Which of 16 crystals that contain oxygen has a minimum direct gap of 2.364 eV, within 0.100 eV? To find out, the minimum direct gap is calculated with AM05 in ABINIT 10.8.3, one candidate at a time. These calculations start from structures that had already been relaxed with PBE. For each candidate, the table below gives its mean atomic mass, which is known beforehand.

```
candidate         structure  mean atomic mass (u)
TiSnPb2O6            P4/mmm                  67.7
Y2Si2O7                C2/m                  31.5
HfO2               I4_1/amd                  70.2
SnSiO4                 Cmmm                  35.1
HfTeO4                 Cmmm                  61.7
MgTa2SnO8              Amm2                  52.7
YAlO3                I4/mcm                  32.8
Sr2SiCO6                R32                  31.1
TiO2                 P3_221                  26.6
AlNO4                   I-4                  17.5
CaTi2PbO6            P4/mmm                  43.9
SiO2                 rutile                  20.0
HfGeO3     cubic perovskite                  59.8
Mg3HgO4                Cmmm                  42.2
Si3SnO8                Cmmm                  27.6
Ta2O5                I4/mmm                  63.1
```

Among crystals that contain oxygen, a higher mean atomic mass has mostly gone with a smaller minimum direct gap in earlier results, and the search uses this to pick candidates.

For Y2Si2O7, the first candidate, the result is 4.903 eV.

The result lies above the target. We move to a crystal with a higher mean atomic mass, HfTeO4 (61.7 u), and get 1.797 eV.

If the last two results are joined by a straight line, the target falls at a mean atomic mass of roughly 56.2 u. Of the remaining crystals, MgTa2SnO8 (52.7 u) is nearest, and it yields 2.376 eV.

That matches the target of 2.364 eV within the tolerance, so the search ends with this crystal.